To find a crystal among 11 crystals that contain silicon with a density of 6.1 g/cm³ (within 0.2 g/cm³), candidates were calculated one after another at the r2SCAN+D3(BJ)+SOC level using the unnamed plane-wave code. Each candidate's mean atomic mass, known in advance, is listed below.

```
candidate    structure  mean atomic mass (u)
Ti3Ta3SiGe2      P-62m                 95.53
Ti3Si             Pmmn                 42.92
ScSiS3           P-31m                 33.84
SiO2          P4_2/mnm                 20.03
Zr3Ti3SiGe2      P-62m                 65.62
SiSn            P6_3mc                 73.40
ScSiTe3          P-31m                 91.17
LaRhSi           P2_13                 89.97
Ti3Nb3SiGe2      P-62m                 66.18
PtSi2             Pnnm                 83.75
ScSiSe3          P-31m                 61.99
```

For crystals that contain silicon, earlier results indicate that the density is mostly higher where the mean atomic mass is higher. We use this to guide the choice. The search starts with Ti3Nb3SiGe2, which yields a density of 6.9 g/cm³. The value lies above the target, and the next candidate, ScSiSe3, has a lower mean atomic mass of 61.99 u. It yields 4.2 g/cm³. With the result below the target, we turned to Zr3Ti3SiGe2, whose mean atomic mass of 65.62 u is higher, and found 6.2 g/cm³. Since this lies within the tolerance, this crystal is the one that was looked for, and three runs were needed in all.